We searched for the biaxial strain in the (001) plane at which the volume per atom of Ta3V3B8 (Cm) equals 9.16 Å³ to within 0.02 Å³. All runs used r2SCAN as implemented in VASP. Runs can be performed at -3.6, -2.4, -1.2 and 0 %, and at no other setting.

We started at 0 % and obtained 9.46 Å³. So far the result is too high. It is known that stretching a crystal usually gives it more volume. The search therefore moves to -1.2 %. There the value is 9.30 Å³. Drawing a straight line through the last two results gives about -2.3 % for the target. The closest setting available, -2.4 %, gave 9.16 Å³. This meets the tolerance. In total, the search required three runs.